# Tuning the volume per atom of Sn4Se3S5 (Cm) through the biaxial strain in the (001) plane

The question here is at which biaxial strain in the (001) plane the volume per atom of Sn4Se3S5 (Cm) comes to 25.38 Å³, to within 0.03 Å³. Calculations with PET-OMat-S in UPET 0.3.1 are used to find it. Keep in mind that runs are possible at -1.5, -1, -0.5 and 0 % and at no other settings.

We begin at 0 %, which gives 25.59 Å³.

The result is too high. Physics helps with the next choice here: stretching a crystal usually gives it more volume. Following this, we move to −0.5 %, which gives 25.38 Å³. The result is within the tolerance of the target value, so no further runs are needed. In total the search took two runs.